Which of 13 crystals with the spinel structure that contain sulfur has a formation energy of -1.47 eV/atom, within 0.05 eV/atom? We calculate the formation energy one candidate at a time with PBEsol in VASP 6.6.1. Each candidate's mean nearest-neighbour distance, taken from earlier calculations, is listed in the table.

| candidate | mean nearest-neighbour distance (Å) |
|---|---|
| Cr2CuS4 | 2.26 |
| ZnAl2S4 | 2.34 |
| Al2HgS4 | 2.43 |
| MgAl2S4 | 2.41 |
| CaTi2S4 | 2.50 |
| Co2NiS4 | 2.16 |
| Fe2HgS4 | 2.29 |
| In2HgS4 | 2.56 |
| Co2CuS4 | 2.22 |
| ZnIn2S4 | 2.43 |
| Y2MgS4 | 2.55 |
| Y2CdS4 | 2.59 |
| In2CuS4 | 2.37 |

Guided by earlier results, in which crystals with the spinel structure that contain sulfur with a larger mean nearest-neighbour distance mostly show a lower formation energy, the search proceeds accordingly.

1. For Fe2HgS4, the first candidate, the formation energy is -0.36 eV/atom.
2. This is too high, so a crystal with a larger mean nearest-neighbour distance follows: Y2CdS4 (2.59 Å), giving -1.70 eV/atom.
3. A linear estimate places the target near a mean nearest-neighbour distance of 2.54 Å. The closest remaining candidate, Y2MgS4 at 2.55 Å, yields -1.92 eV/atom.
4. Y2MgS4 departs from the expected trend, moving away from the target. Factors beyond the mean nearest-neighbour distance matter, and the search continues. Since the value lies below the target, we turn to Al2HgS4, whose mean nearest-neighbour distance is smaller at 2.43 Å. It gives -0.88 eV/atom.
5. From a straight line through the last two points, the target lies at a mean nearest-neighbour distance near 2.50 Å. We calculate CaTi2S4 (2.50 Å) and obtain -1.45 eV/atom.

This crystal is the one sought, and the search ends.